Which of the crystals of space group P31m has the target effective electron mass?

Among 12 crystals of space group P31m, we want one whose effective electron mass comes to 0.093 mₑ, within 0.010 mₑ. Calculations run one candidate at a time with LDA in VASP. For each candidate, the band gap from earlier calculations is as follows.

```json
[
  {"candidate": "Mg2Zn3CdSe6", "band gap (eV)": 1.33},
  {"candidate": "MgZn3Pb2Se6", "band gap (eV)": 0.47},
  {"candidate": "MgSn2I3Br3", "band gap (eV)": 1.42},
  {"candidate": "MgZn3Be2Se6", "band gap (eV)": 2.07},
  {"candidate": "Al5GaN6", "band gap (eV)": 3.96},
  {"candidate": "ScIn5N6", "band gap (eV)": 0.78},
  {"candidate": "Al3In3SbAs2P3", "band gap (eV)": 0.46},
  {"candidate": "MgZn3Cd2Se6", "band gap (eV)": 1.00},
  {"candidate": "Zn6Te3Se2S", "band gap (eV)": 0.38},
  {"candidate": "AlIn5N6", "band gap (eV)": 0.38},
  {"candidate": "Al2GaIn3N6", "band gap (eV)": 0.90},
  {"candidate": "MgZn3Hg2Se6", "band gap (eV)": 0.49}
]
```

Past results for crystals of space group P31m point the way: a larger band gap has mostly come with a larger effective electron mass, and the choice follows from that.

Our first calculation is for MgZn3Be2Se6 and gives 0.148 mₑ. Being too high, this points towards a smaller band gap. The candidate MgSn2I3Br3, with a band gap of 1.42 eV, gives 0.299 mₑ. The result for MgSn2I3Br3 moved away from the target, against the rule of thumb, so the band gap is clearly not all that counts. We carry on with the search. Being too high, this points towards a smaller band gap. The candidate Zn6Te3Se2S, with a band gap of 0.38 eV, gives 0.099 mₑ. This crystal meets the requirement, which finishes the search after three runs.